Searching crystals of space group P2 for a target effective electron mass

Below, 10 crystals of space group P2 are examined one at a time until one has an effective electron mass within 0.08 mₑ of 1.26 mₑ. Each effective electron mass is calculated with PBEsol in GPAW. Earlier calculations provide the minimum direct gap for all candidates. They are collected here.

<table>
<tr><th>candidate</th><th>minimum direct gap (eV)</th></tr>
<tr><td>HfSiGeO6</td><td>4.59</td></tr>
<tr><td>TaNbIn2O8</td><td>3.54</td></tr>
<tr><td>AlGaHgS4</td><td>1.91</td></tr>
<tr><td>ZrSiGePbO8</td><td>1.65</td></tr>
<tr><td>GeSn3O8</td><td>1.29</td></tr>
<tr><td>LaScTa2O8</td><td>3.98</td></tr>
<tr><td>HfGe3O8</td><td>2.67</td></tr>
<tr><td>NbVIn2O8</td><td>2.17</td></tr>
<tr><td>Zr3HfO8</td><td>4.34</td></tr>
<tr><td>ScTa2AlO8</td><td>3.79</td></tr>
</table>

We rely on a trend seen in earlier results for crystals of space group P2. Those with a larger minimum direct gap mostly have a larger effective electron mass. For the first candidate, GeSn3O8, the effective electron mass comes out as 0.18 mₑ. Too low. Moving to a larger minimum direct gap, the search takes HfGe3O8, at 2.67 eV, which returns 0.33 mₑ. Since the value falls short of the target, LaScTa2O8 was taken next because of its larger minimum direct gap of 3.98 eV. The result is 2.33 mₑ. A straight line through the two latest results meets the target at a minimum direct gap of about 3.28 eV, so the next candidate is TaNbIn2O8, at 3.54 eV. It yields 1.17 mₑ. From a linear estimate based on the last two results, the target should lie at a minimum direct gap of roughly 3.57 eV. We take ScTa2AlO8, whose minimum direct gap of 3.79 eV is nearest, and get 1.84 mₑ. The search ends here without a match. Judging by the results so far and the rule that guided the search, the crystal we are looking for should have a minimum direct gap between 3.54 eV and 3.79 eV, but none of the candidates not yet computed falls in that range. The closest result came from TaNbIn2O8, at 1.17 mₑ.